Target: volume per atom of Sc5PN4 (I4/m) equal to 13.198 Å³ (tolerance 0.020 Å³). Varied: biaxial strain in the (001) plane. Method: PET-MAD-S 1.6, UPET. Calculations are available only at 0, +0.75, +1.5 and +2.25 %.

Starting value: 13.056 Å³ at +1.5 %. +2.25 % is chosen next. The value so far is too low, and stretching a crystal usually gives it more volume. The run with +2.25 % gives 13.211 Å³. That lies within the tolerance, so no further runs are made. The interpolated setting for exactly 13.198 Å³ is about +2.187 %.